For CoPt (P4/mmm), the question was which pressure would bring the Fermi velocity to 4.03 ×10⁵ m/s, within 0.01 ×10⁵ m/s. Runs with PBE in FLEUR were made to settle it. We took the crystal structures as previously relaxed with PBEsol. The available settings were 0, 1.5, 3, 4.5 and 6 GPa, and no calculations were made between or beyond them.

Starting at 0 GPa, we found 3.94 ×10⁵ m/s. With the first run at the end of the available range and its result too low, every remaining candidate lay on one side. We took 3 GPa next and obtained 3.99 ×10⁵ m/s.

A straight line through the last two runs reached the target at about 5.4 GPa. The nearest available setting was 6 GPa, which gave 4.03 ×10⁵ m/s. With the result inside the tolerance around the target of 4.03 ×10⁵ m/s, the search finished after three runs.